### Minimum direct gap of Al2GaInN4 (P-42m) and the pressure required for a given value

The task is to find the pressure at which Al2GaInN4 (P-42m) has a minimum direct gap of 1.997 eV, to within 0.010 eV. The answer is sought through PBE calculations in Quantum ESPRESSO 7.5. Results can be obtained at 0, 2.5, 5 and 7.5 GPa and at no other setting.

At 0 GPa, the starting point, the result is 1.762 eV. The search began at the end of the range. That first value was too low. So the remaining settings all lie on one side. Next comes 5 GPa, which gives 1.920 eV. Linear estimation from the last two runs suggests 7.4 GPa. Taking the nearest available setting, 7.5 GPa, one obtains 1.993 eV. That result lies within the tolerance, and the search is complete.